I search for the biaxial strain in the (001) plane at which the band gap of CeO2 (fluorite) comes to 2.109 eV, accepting a deviation of 0.009 eV. Each run is an r2SCAN calculation in VASP. Only the following settings can be computed: 0, +0.75, +1.5 and +2.25 %.

A first run at +1.5 % yields 2.043 eV. The value is below the target. To learn which direction raises it, I run a second point at +2.25 % and get 1.976 eV. From the last two points, a straight line gives roughly +0.76 %. The closest setting I can use is +0.75 %, and it gives 2.105 eV. This is within the tolerance, so the search ends here after three runs.

Here is the full list of runs, kept in the order I ran them.

```
strain (%)  band gap (eV)
1.5                 2.043
2.25                1.976
0.75                2.105
```